Which of the crystals that contain hafnium has the wanted mean nearest-neighbour distance

A mean nearest-neighbour distance of 2.18 Å, to within 0.03 Å, is wanted from among 13 crystals that contain hafnium. The mean nearest-neighbour distance is worked out in GPAW with PBEsol, one crystal at a time. The table lists the mean atomic mass of each candidate, which is already known.

```
candidate           mean atomic mass (u)
HfGeO4 (P-4m2)                     52.52
HfTiSi2 (Pmmm)                     70.63
Hf3Ga2 (P4/mbm)                   134.98
Mg2HfTiO6 (P4/mmm)                 37.10
HfMoN2 (Pmmn)                      75.61
Hf2Ni2GeSn (P-4m2)                110.95
HfZn4SiO8 (I-4)                    42.58
ZrHfGe2O8 (Pm)                     45.25
Rb2HfCl6 (Fm-3m)                   62.46
ZrHfS4 (Pc)                        66.33
MgHf2B6 (R-3m)                     49.57
BaZrHfSnO6 (I-4)                   62.17
Hf2TiCrN4 (Pmm2)                   64.11
```

Earlier results for crystals that contain hafnium show that those with a higher mean atomic mass mostly have a larger mean nearest-neighbour distance. This guides the choice here, though the rule is drawn from crystals that contain hafnium only.

The search starts with Mg2HfTiO6, whose mean nearest-neighbour distance comes out at 2.07 Å.

Since the value is too low, ZrHfGe2O8 is chosen for its higher mean atomic mass of 45.25 u. Its result is 1.84 Å.

ZrHfGe2O8 does not follow the guide: its result is further off. Mean atomic mass alone does not decide the matter, and the search continues. Since the value is too low, HfTiSi2 is chosen for its higher mean atomic mass of 70.63 u. Its result is 2.69 Å.

A straight line through the last two results puts the target at a mean atomic mass of about 55.40 u. Of those left, HfGeO4 comes nearest (52.52 u) and gives 1.95 Å.

Linear estimate from the last two results: a mean atomic mass of about 58.15 u. The closest remaining candidate is BaZrHfSnO6, at 62.17 u. It gives 2.20 Å.

The crystal matches the target of 2.18 Å, so no further crystals need checking.